**Selecting from crystals that contain manganese by net spin moment per atom**

Among 15 crystals that contain manganese, the aim is a net spin moment per atom of 2.062 μB within 0.070 μB. Candidates are calculated one after another with r2SCAN+SOC in VASP 6.6.1. The crystal structures were relaxed with r2SCAN before these calculations. The table below lists the density of states near the Fermi level of each candidate, taken from earlier calculations.

\begin{tabular}{lrr}
\hline
candidate & structure & DOS within 0.2 eV of the Fermi level (states/eV per atom) \\
\hline
Mn3Ge & Cu3Au type & 0.613 \\
Mn2C & I4/mcm & 0.573 \\
MnNi4Ge3 & Im-3m & 0.399 \\
MnB2 & P6/mmm & 0.400 \\
MnCoIrGe & F-43m & 0.251 \\
MnGa2 & P4/mmm & 0.399 \\
MnAlNi2 & Heusler & 0.633 \\
MnCo2Pb & Heusler & 0.661 \\
MnAlRu2 & Heusler & 0.391 \\
MnAl2 & P4/mmm & 0.447 \\
Mn3Sn & Cu3Au type & 1.059 \\
Mn2AlCo4Ge & P4/mmm & 0.440 \\
MnCoRhGe & F-43m & 0.266 \\
MnAlCu2 & Heusler & 0.312 \\
MnCo & CsCl type & 0.767 \\
\hline
\end{tabular}

For crystals that contain manganese, earlier results point to a trend: a higher density of states near the Fermi level mostly comes with a larger net spin moment per atom. The choice of candidates follows it. The search begins with MnCoRhGe, which gives 1.263 μB. This is too low, so a crystal with a higher density of states near the Fermi level comes next: Mn2C, whose density of states near the Fermi level is 0.573 states/eV per atom. It gives 1.696 μB. A straight line through the last two results puts the target at a density of states near the Fermi level of about 0.832 states/eV per atom. Of the candidates left, MnCo comes nearest (0.767 states/eV per atom), and it gives 2.037 μB. The target of 2.062 μB is met within the tolerance by this crystal, and no further candidates are needed.